Among 11 films that contain oxygen, the question is which has an ionisation energy of 6.858 eV, within 0.090 eV. To answer it, candidates are calculated in turn with HSEsol in the unnamed code. The crystal structures were relaxed beforehand with r2SCAN, a different method from the one used for the values here. The table below lists the band gap of each candidate, taken from earlier calculations.

```
candidate          crystal structure    film  band gap (eV)
Mg3Zn2CdO6(10-10)               P31m   5.0 Å            3.6
CdO(001)                    P4_2/mnm   7.2 Å            1.8
MgZn4O5(100)                    C2/m  17.4 Å            1.2
MgZnO2(010)                     C2/m   6.0 Å            2.6
NaIO4(001)                    I4_1/a   5.7 Å            4.4
TiZnO3(0001)                     R-3   4.6 Å            4.5
MgTiO3(0001)                     R-3  18.5 Å            5.2
Cs2O(11-20)                     R-3m   6.2 Å            1.7
LiNbO3(001)                     C2/c  19.6 Å            4.1
TaVO5(010)                    P2_1/m   9.3 Å            2.7
ThSiO4(110)                 I4_1/amd   5.0 Å            5.3
```

Earlier data on films that contain oxygen show a tendency that helps here. Those with a larger band gap mostly also have a higher ionisation energy, and the next candidate is chosen accordingly. The first calculation, for TiZnO3(0001), gives an ionisation energy of 6.974 eV. Since the result lies above the target, we turn to a crystal with a smaller band gap. This is LiNbO3(001), at 4.1 eV, and it gives 7.229 eV. Contrary to the rule of thumb, LiNbO3(001) takes the value further from the target. Clearly the band gap is not the only factor, and we go on. Since the result lies above the target, we turn to a crystal with a smaller band gap. This is Mg3Zn2CdO6(10-10), at 3.6 eV, and it gives 6.897 eV. With this result the search is complete, and this is the crystal that was looked for.